At which pressure does the volume per atom of Na4IrRuO6 (C2) reach 10.71 Å³, within 0.04 Å³? We answered this with calculations using PBEsol in VASP 6.6.1. The available runs are restricted to 0, 2, 4 and 6 GPa, and intermediate settings were not computed.

We started at 0 GPa, which gives 11.18 Å³. So far the result is too high. Because pressure lowers the volume per atom, the search continued with 2 GPa and obtained 10.97 Å³. A straight line through the last two runs reaches the target at about 4.5 GPa. The nearest available setting is 4 GPa, which gives 10.78 Å³. Since the value moved toward the target without reaching it, we went on to 6 GPa, which yields 10.60 Å³. The neighbouring settings 4 GPa and 6 GPa bracket the target of 10.71 Å³, but both results fall outside the tolerance, and the search stops without a match. The nearest result is 10.78 Å³ at 4 GPa. Joining the two results by a straight line gives about 4.8 GPa for the target.